**Searching sheets that contain chlorine for a target electron affinity**

We look for a crystal with an electron affinity of 4.915 eV, allowing 0.070 eV, among 12 sheets that contain chlorine. One candidate at a time is calculated with PBEsol in GPAW.

Values of the band gap for all candidates, known from earlier calculations, are given here.

\begin{tabular}{lr}
\hline
candidate & band gap (eV) \\
\hline
NbAgCl6 & 1.29 \\
CuCl & 1.37 \\
MgCdI3Cl & 2.12 \\
CdGeBr2Cl4 & 2.21 \\
ZnGeCl6 & 2.63 \\
NiRuCl6 & 0.42 \\
Mg2ZnCl6 & 4.86 \\
CdBiClO2 & 3.18 \\
HgGeCl6 & 2.48 \\
GaInCl6 & 3.98 \\
InClO & 2.75 \\
CaCdCl4 & 4.12 \\
\hline
\end{tabular}

Earlier data on sheets that contain chlorine show a tendency that helps here. Those with a larger band gap mostly have a smaller electron affinity, and the next candidate is chosen accordingly. First calculated is GaInCl6, and the result is 3.999 eV. Since the result lies below the target, we turn to a crystal with a smaller band gap. This is ZnGeCl6, at 2.63 eV, and it gives 5.016 eV. A straight line through the last two results puts the target at a band gap of about 2.76 eV. Of the candidates left, InClO comes nearest (2.75 eV), and it gives 4.919 eV. This is close enough to 4.915 eV, so this crystal is the answer to the search.